**NiCu2Ag3Sn2 (R3m): mean nearest-neighbour distance against pressure**

Which pressure brings the mean nearest-neighbour distance of NiCu2Ag3Sn2 (R3m) to 2.606 Å? We accept results within 0.003 Å. Each run is done with CP2K at the LDA level. Runs are only possible at 0, 4, 8 and 12 GPa.

At 0 GPa, the first calculation gives 2.646 Å. The search stands at a value that is too high. It is known that pressure usually brings the atoms closer together. Following that, the next setting is 8 GPa. It gives 2.605 Å.

That is within the tolerance of the target. The search ends here. An interpolation between runs places the exact value of 2.606 Å at about 7.80 GPa.